A hunt through crystals that contain germanium for a given maximum zone-centre phonon frequency without LO shift

Can one of 12 crystals that contain germanium reach a maximum zone-centre phonon frequency without LO shift of 455.1 cm⁻¹? A match within 20.0 cm⁻¹ counts. We test candidates one after another with PBE, run in GPAW.

Here are the candidates with their mean atomic mass, which is already known.

| candidate | mean atomic mass (u) |
|---|---|
| Ge3N4 (P6_3/m) | 39 |
| GeSnSe2 (Cm) | 87 |
| VWSi2Ge2 (Cmmm) | 73 |
| GeSn2S3 (P-3m1) | 68 |
| SiGe3Sn2 (Cm) | 81 |
| Si2GeSnC2 (P3m1) | 45 |
| ZrTiGe2O6 (Amm2) | 38 |
| Hf3Ge2 (P4/mbm) | 136 |
| Ge7Pb (Amm2) | 89 |
| Sc3GaGe (Pm-3m) | 55 |
| SiGe (Ama2) | 50 |
| CaGe2 (CdI2 type) | 62 |

A rule of thumb guides the next pick. In earlier results for crystals that contain germanium, those with a higher mean atomic mass mostly have a lower maximum zone-centre phonon frequency without LO shift.

First up is Hf3Ge2, with a maximum zone-centre phonon frequency without LO shift of 238.6 cm⁻¹. That falls short. Next is Ge7Pb, whose mean atomic mass is lower at 89 u. The calculation yields 257.6 cm⁻¹. To bring the value up, we need a lower mean atomic mass. GeSn2S3 has 68 u and gives 230.4 cm⁻¹. The result for GeSn2S3 moved away from the target, against the rule of thumb. So the mean atomic mass is not all that counts. The search goes on. To bring the value up, we need a lower mean atomic mass. Si2GeSnC2 has 45 u and gives 755.6 cm⁻¹. A linear estimate puts the ideal mean atomic mass at about 58 u. Among those left, Sc3GaGe is nearest with 55 u. It gives 372.7 cm⁻¹. Fitting a straight line to the last two results gives a mean atomic mass of about 53 u. So SiGe is next, at 50 u. Its result is 456.5 cm⁻¹. This crystal is the one that was sought, and the search stops.